## Picking a crystal from films that contain hydrogen by its electron affinity

This search aims to find which of 11 films that contain hydrogen reaches an electron affinity of 0.717 eV, to within 0.100 eV. The calculations use PBEsol in GPAW 26.7.0, one crystal after another. For every candidate, the band gap is known from previous calculations, as the following table shows.

| candidate | crystal structure | film | band gap (eV) |
|---|---|---|---|
| PbHCl(11-20) | P6_3/mmc | 5.9 Å | 0.5 |
| AlH3(100) | Pnnm | 8.1 Å | 2.4 |
| YHSe(11-20) | P-6m2 | 7.6 Å | 1.7 |
| Sr2Ca2H7F(010) | – | 14 Å, F at the surface | 2.7 |
| SrH2(001) | Pnma | 14.4 Å | 2.9 |
| Cs2HF(11-20) | R-3m | 6.5 Å | 2.4 |
| CuH(11-20) | wurtzite | 4.2 Å | 0.8 |
| LiH(110) | rock salt | 9.8 Å | 2.7 |
| Rb2CaH3Cl(001) | – | 15 Å, Cl at the surface | 3.4 |
| Ca3SnH2(110) | Cmcm | 20.7 Å | 0.2 |
| Na2HF(110) | P4/mmm | 9.4 Å | 3.7 |

In earlier calculations on films that contain hydrogen, a larger band gap has mostly been accompanied by a smaller electron affinity, which gives the search a sensible direction.

To start with, YHSe(11-20) is calculated and gives 3.281 eV. That is too high, so the next candidate should have a larger band gap: Na2HF(110), with 3.7 eV. It gives 0.689 eV. With that, the target of 0.717 eV is met within the tolerance, and the search has found its crystal after two runs.